Biaxial strain in the (001) plane as a handle on the minimum direct gap of ZnCu2GeSe4 (I-42m)

Which biaxial strain in the (001) plane gives ZnCu2GeSe4 (I-42m) a minimum direct gap of 1.46 eV, within 0.01 eV? Calculations with HISS in the unnamed plane-wave code will tell us. Our options for the calculation are -2, -1, 0, +1 and +2 %. Any answer has to be one of these.

First we try 0 %, which gives 1.42 eV. That's too low, and from one run we can't tell which way to move, so the next run is at −1 %. It gives 1.45 eV. Here the result is inside the tolerance, and the search is done after two runs.